Choosing the biaxial strain in the (001) plane that gives Cu3AsSe4 (I-42m) its target density

Which biaxial strain in the (001) plane gives Cu3AsSe4 (I-42m) a density of 5.67 g/cm³, within 0.01 g/cm³? Runs with r2SCAN in VASP settle this. Restrict the search to -1, 0, +1 and +2 %, since these are the only settings at which runs can be carried out.

Run 1 at 0 %: 5.64 g/cm³. The value so far is too low. Since stretching a crystal usually lowers its density, the next setting to try is -1 %, which gives 5.68 g/cm³. That lies within the tolerance, and the search is complete after two runs. By interpolation, the setting for exactly 5.67 g/cm³ is about -0.75 %.